**Finding the pressure that gives Nb (bcc) the density we want**

The question here is simple: which pressure gives Nb (bcc) a density of 8.93 g/cm³, to within 0.03 g/cm³? We answer it step by step with PBE calculations in VASP. You cannot pick any setting you like, though. A run can be carried out at 0, 3, 6 and 12 GPa only.

We begin at 6 GPa, which gives 8.68 g/cm³. With the value currently too low, we can use the fact that pressure raises the density. This points us to 12 GPa, which gives 8.93 g/cm³. This is within the tolerance, so the search ends here.